The task is to find the pressure at which Cr3GaO (Pm-3m) has a lattice parameter a of 3.7386 Å, within 0.0030 Å, using PBEsol in VASP 6.6.1. Calculations are available only at the following settings: 0, 5, 10 and 15 GPa.

The run at 0 GPa comes first and gives 3.7842 Å. The result is too high, and because pressure usually shortens the lattice parameters, the next setting is 10 GPa. It yields 3.7370 Å. The target of 3.7386 Å is thus met within the tolerance, and the search stops here.